**Exercise: the pressure that gives Ga4Mo (Immm) a chosen density**

At what pressure is the density of Ga4Mo (Immm) equal to 7.857 g/cm³, within 0.020 g/cm³? We answer with PBEsol runs in VASP 6.6.1. The available settings are limited to 0, 2, 4 and 8 GPa.

We begin at 0 GPa and obtain 7.389 g/cm³. Because pressure raises the density, a result that is too low calls for 2 GPa next. It gives 7.516 g/cm³.

By a straight line through the last two runs, the target lies at about 7.4 GPa. Running 8 GPa, the closest available, yields 7.857 g/cm³. This lies within the tolerance, so the search ends after three runs.

The runs are listed below in the order in which they were made.

```
pressure (GPa)	density (g/cm³)
0	7.389
2	7.516
8	7.857
```